# Searching crystals of four elements for a target density

This memo tracks a search through 12 crystals of four elements for a density of 13.46 g/cm³, within 0.40 g/cm³. Each candidate is run separately with PBE in VASP. For reference, the known values of mean atomic mass are:

```
candidate   structure  mean atomic mass (u)
SrZrAl2O6        Imm2                    33
Al2CdGeC         P3m1                    50
K2NbAuO4        P-6m2                    54
Hf4W2BN         P-3m1                   138
Sr2TiSnO6        C2/m                    44
LaLuSO2          P3m1                    76
CeSc2PbO6         R32                    53
MgZrCu2O4       P-6m2                    38
Al2CoCuRu2       Cmmm                    63
YNi2P2C        I4/mmm                    47
CrFeNi3Pt3      P-4m2                   109
CsRbLi4Cl6       C2/m                    38
```

For crystals of four elements, earlier results point to a trend: the mean atomic mass and the density mostly rise together. So a higher mean atomic mass suggests a higher density, and we pick accordingly.

Starting with MgZrCu2O4, we get a density of 5.08 g/cm³. Too low. Next is CrFeNi3Pt3, whose mean atomic mass is higher at 109 u, and it gives 13.69 g/cm³. This is the crystal we were looking for, so the search stops after two runs.